# Which biaxial strain in the (001) plane gives AlIn2Cu3O6 (C2/m) the volume per atom we want

At what biaxial strain in the (001) plane does the volume per atom of AlIn2Cu3O6 (C2/m) come to 13.268 Å³ (within 0.020 Å³)? To find out, we ran SevenNet-0 calculations in SevenNet 0.13.0. Runs can only be done at the following settings: 0, +1, +2 and +3 %.

At +2 %, the first calculation gives 13.162 Å³. Running +3 % next gives 13.278 Å³. The choice of side comes from the fact that stretching a crystal usually gives it more volume, and the value before it was too low.

This is close enough to the target of 13.268 Å³, which ends the search after two runs. Interpolating between the runs, we would expect exactly 13.268 Å³ at about +2.91 %.